This search uses PET-MAD-S 1.6+D3(BJ) in UPET to find out at which pressure the lattice parameter c of GaInO3 (P6_3/mmc) comes to 11.92 Å, within 0.01 Å. The available settings are limited to 0, 3, 6 and 9 GPa.

The search opens with a run at 0 GPa. The result is 12.00 Å. The value so far is too high. Since pressure usually shortens the lattice parameters, the next run uses 3 GPa, which gives 11.94 Å. Right direction, but still short of the target. The next run is further along, at 6 GPa, and gives 11.88 Å. The search ends without a match. The target of 11.92 Å falls between the results for the neighbouring settings 3 GPa and 6 GPa, and both miss the tolerance. 3 GPa comes closest with 11.94 Å. Interpolating linearly puts the target at roughly 4.0 GPa.